Among 14 crystals that contain vanadium, I searched for one with a transverse speed of sound of 4.200 km/s, within 0.100 km/s. The calculations used r2SCAN in the unnamed code, one candidate per run.

For all candidates, the mean atomic mass is known beforehand:

\begin{tabular}{lr}
\hline
candidate & mean atomic mass (u) \\
\hline
VPdPt (Pmmn) & 117 \\
ZrVC2 (P4/mmm) & 42 \\
Ca3VSe4 (Pm-3m) & 61 \\
V2AlFe3 (P4/mmm) & 49 \\
V7Co (I4/mmm) & 52 \\
Ta2VWC2 (P3m1) & 103 \\
VWC (I-4m2) & 82 \\
Ta2VN3 (P-62m) & 76 \\
V2Fe2BiSb (P-4m2) & 91 \\
ZrTiVN3 (P3m1) & 39 \\
V2FeMo (Heusler) & 63 \\
NbVMo (I4mm) & 80 \\
VWC (Pmn2\_1) & 82 \\
Nb5VCoRh (Pmm2) & 85 \\
\hline
\end{tabular}

Earlier results tell us something about crystals that contain vanadium. When the mean atomic mass is higher, the transverse speed of sound is mostly lower. I relied on that.

ZrTiVN3 came first. Its transverse speed of sound is 5.131 km/s. The value is too high. Next came Ca3VSe4, with a higher mean atomic mass of 61 u. That gives 3.054 km/s. The last two results, on a straight line, reach the target at a mean atomic mass near 49 u. Among the candidates left, V2AlFe3 is nearest with 49 u. It comes out at 4.145 km/s. So this is the crystal that meets 4.200 km/s.